Using UPET 0.3.1 with PET-MAD-S 1.6, we search for the biaxial strain in the (001) plane that brings the mean nearest-neighbour distance of FeN (zinc blende) to 1.8135 Å within 0.0010 Å. Only the settings -2.4, -1.2, 0, +1.2 and +2.4 % are admissible for the calculations.

The search begins at -1.2 %, with a result of 1.8089 Å. +1.2 % is chosen next because the value is too low and stretching a crystal usually moves its atoms apart. This run gives 1.8198 Å. Linear estimation from the two latest runs gives about -0.2 %. The nearest available setting is 0 %, which returns 1.8138 Å. This value falls inside the tolerance, which concludes the search.